**Share of Cd replaced by Mg as a means of fixing the volume per atom of ZnCdO2 (P-4m2)**

Aim: to find the share of Cd replaced by Mg at which the volume per atom of ZnCdO2 (P-4m2) reaches 13.235 Å³, within 0.100 Å³. Method: PBE calculations in the unnamed plane-wave code. Only the settings 0, 33.3, 66.7 and 100 % are available for the calculations.

Starting at 100 %, the calculation yields 12.247 Å³.

Since the result at the extreme setting was already too low, the search continues on the one remaining side with 66.7 %, which gives 12.926 Å³.

The step went in the right direction but not far enough, so the next run is at 0 %, further on. It gives 14.428 Å³.

Since the target falls between the values at 0 % and 66.7 %, 33.3 % is chosen next and yields 13.661 Å³.

At this point the search stops without success. The results for the adjacent settings 33.3 % and 66.7 % lie on either side of the target of 13.235 Å³, but neither is within the tolerance. Setting 66.7 % is the closer, with 12.926 Å³. Drawing a straight line between the two results gives about 53 % for the target.